The task: among 13 films with (11-20) faces, find a crystal with an ionisation energy of 5.05 eV, within 0.10 eV. SIESTA with PBE calculates one candidate after another. A relaxation with PBEsol precedes these calculations and supplies the structures. The following table collects the band gap of the candidates, as earlier calculations give it.

```
candidate	crystal structure	film	band gap (eV)
InBP2(11-20)	R3m	3.6 Å	1.2
TiSiC2(11-20)	R3m	9.5 Å	0.8
GaInSb2(11-20)	P3m1	6.7 Å	0.5
ScAlO3(11-20)	R3c	5.1 Å	3.7
CdAs2O6(11-20)	P-31m	9.8 Å	1.5
AlGaIn3As5(11-20)	R3m	8.4 Å	1.2
ScInN2(11-20)	R-3m	8.1 Å	0.0
GaIn4Sb2P3(11-20)	R3m	8.5 Å	1.0
CuAgI2(11-20)	P3m1	10.8 Å	1.8
Ge(11-20)	R-3	7.4 Å, H-capped	1.1
Zn3Hg2SeS4(11-20)	R3m	4.0 Å	2.5
HgCdSe2(11-20)	P3m1	6.5 Å	1.7
GaAlSb2(11-20)	R3m	8.7 Å	0.7
```

The choice follows a trend from earlier results for films with (11-20) faces: those with a larger band gap mostly have a higher ionisation energy.

For TiSiC2(11-20), the first candidate, the calculated ionisation energy is 3.93 eV. Since the value is too low, we choose CuAgI2(11-20), with a larger band gap of 1.8 eV. The calculation gives 5.02 eV. So the search ends here, with the crystal it looks for.